Which pressure gives VMoSe2S2 (P-6m2) a maximum atomic spin moment of 0.477 μB, within 0.010 μB? Each run is an LDA calculation in CP2K 2026.2. The available settings are 0, 1.5, 3 and 4.5 GPa, and no runs can be made at other values.

Initial setting 0 GPa gives 0.720 μB.

First run at an extreme setting: the value is too high. All remaining settings lie on one side of it. Next is 3 GPa, with a result of 0.554 μB.

On a straight line through the last two runs, the target falls at about 4.4 GPa. The run at 4.5 GPa, closest to that, gives 0.478 μB.

This meets the target within the tolerance, and no further runs are needed.